## Finding the biaxial strain in the (001) plane that gives GaMo4Te8 (F-43m) the wanted volume per atom

Goal: find the biaxial strain in the (001) plane at which GaMo4Te8 (F-43m) has a volume per atom of 26.09 Å³, give or take 0.05 Å³. Method: PET-OMat-S in UPET. The settings we could run are -1, 0, +1 and +2 %. Nothing in between was computed.

Run 1 at 0 % comes out at 25.45 Å³. Stretching a crystal usually gives it more volume. Given that the value is too low, +2 % is the sensible next setting, and it gives 26.11 Å³. Close enough to the target of 26.09 Å³. Done after two runs.